Calculations with LDA in SIESTA 5.4.2 serve to find the pressure that brings the minimum optical phonon frequency of FeSi (P2_13) to 214.17 cm⁻¹, to within 0.40 cm⁻¹. Calculations are available only at 0, 2, 4, 6 and 8 GPa, so the answer must be chosen from these settings.

The first run, at 8 GPa, gives 223.03 cm⁻¹. The value from the first run, made at a limiting setting, exceeds the target. The search therefore continues on the only side left, where 6 GPa gives 221.01 cm⁻¹. From a linear estimate based on the last two runs, the target should lie near −0.8 GPa. The run at 0 GPa, the nearest available setting, gives 214.08 cm⁻¹. With this result inside the tolerance, the search stops.